There are 11 crystals of space group Imm2 to choose from, and the target is an effective electron mass of 0.707 mₑ, within 0.020 mₑ. Each candidate gets its own PBEsol calculation in CP2K 2026.2. Each candidate's band gap has been calculated before, and the values are listed below.

| candidate | band gap (eV) |
|---|---|
| Si2PbC3 | 0.6 |
| SrCaZr2O6 | 3.7 |
| RbLiGe2 | 0.4 |
| LaYAl2O6 | 4.1 |
| Al6GaAs6P | 1.3 |
| ZnSiO3 | 2.4 |
| BaSr2CaZr4O12 | 3.4 |
| ZnCd2SeS2 | 0.9 |
| MgAl2Ga2CdO8 | 2.6 |
| Ga2InN3 | 0.6 |
| LaLuAl2O6 | 4.4 |

Earlier results for crystals of space group Imm2 show that those with a larger band gap mostly have a larger effective electron mass as well, which helps guide the choice. To begin, ZnCd2SeS2 is calculated. Its effective electron mass is 0.097 mₑ. Below the target, then. Next in line is LaLuAl2O6, chosen for its larger band gap of 4.4 eV, and it gives 0.793 mₑ. A linear estimate aims at a band gap of about 4.0 eV, and LaYAl2O6, at 4.1 eV, is the nearest candidate remaining. It gives 0.710 mₑ. That matches the target of 0.707 mₑ, so this crystal is the one sought.